Using PBEsol in VASP 6.6.1, I calculate the volume per atom of 9 crystals of space group R3m one at a time until one reaches 24.73 Å³ within 0.60 Å³. The mean atomic mass of all candidates is known beforehand. It is given in the following table.

| candidate | mean atomic mass (u) |
|---|---|
| CdSnS2 | 74 |
| Mg2Zn2CdSe5 | 69 |
| TiCuRu2 | 78 |
| Mg4HgTe5 | 94 |
| NaHO | 13 |
| Al7As3P4 | 38 |
| Al5In2Sb2As5 | 70 |
| LiBrO3 | 27 |
| Zn4PbSe5 | 86 |

I choose the next candidate using a trend seen earlier for crystals of space group R3m: where the mean atomic mass is higher, the volume per atom is mostly larger as well.

My first run is for Al7As3P4, and the result is 21.49 Å³.

The result is below the target. Next is Mg2Zn2CdSe5, with a higher mean atomic mass of 69 u, which gives 25.05 Å³.

That matches the target of 24.73 Å³ within the tolerance, and I stop after two runs.